**Screening crystals that contain arsenic for a target bulk modulus**

Among 10 crystals that contain arsenic, the search looks for one with a bulk modulus of 58.90 GPa, within 2.00 GPa. Each candidate is calculated separately with PBE+D3(BJ) in VASP.

The table below collects the formation energy of all candidates, as obtained in earlier calculations.

| candidate | formation energy (eV/atom) |
|---|---|
| GaAs (NiAs type) | -0.02 |
| MgZnAsCl (P3m1) | -0.69 |
| GaAs (rock salt) | -0.05 |
| As2Te2Se (R-3m) | -0.07 |
| Al4As3P (Cm) | -0.45 |
| MgZnAsI (P3m1) | -0.52 |
| Be2AsI (P3m1) | -0.14 |
| IrAsI (P3m1) | -0.12 |
| Mg2AsCl (R3m) | -0.81 |
| AlGa2B3As3N3 (P-62m) | 0.06 |

Among crystals that contain arsenic, a higher formation energy mostly goes with a higher bulk modulus, according to earlier results. This guides the choice of candidates. First calculated is AlGa2B3As3N3. Its bulk modulus comes out as 76.85 GPa. The result lies above the target. Next is IrAsI, whose formation energy of -0.12 eV/atom is lower, and the calculation gives 64.31 GPa. The last two results define a straight line that meets the target at a formation energy of about -0.20 eV/atom. The nearest remaining candidate, Be2AsI at -0.14 eV/atom, yields 37.86 GPa. The search ends without a match. Based on the results so far and the rule that guided the search, the wanted crystal should have a formation energy between -0.14 eV/atom and -0.12 eV/atom, but none of the untried candidates falls in this range. The closest result came from IrAsI, with 64.31 GPa.